Search among 8 crystals of space group C2/m for one with a density of 3.5 g/cm³, with a tolerance of 0.1 g/cm³. The density of each candidate is calculated in turn, with PBEsol+D3 in SIESTA.

Known mean atomic mass for all candidates:

| candidate | mean atomic mass (u) |
|---|---|
| InSe | 97 |
| Sb4Se3S3 | 82 |
| LiAsBr4 | 67 |
| In4Se3S | 91 |
| InS | 73 |
| MgCdCl4 | 46 |
| Ga2O3 | 37 |
| Sb4Te3Se3 | 111 |

Among crystals of space group C2/m, a higher mean atomic mass has mostly gone with a higher density in earlier results, so the choice is made with that in mind.

Starting with LiAsBr4, the result is 4.4 g/cm³. Above target, so the next pick is MgCdCl4, whose mean atomic mass, 46 u, is lower. Result: 3.4 g/cm³. That matches the target within tolerance, and the search ends with this crystal.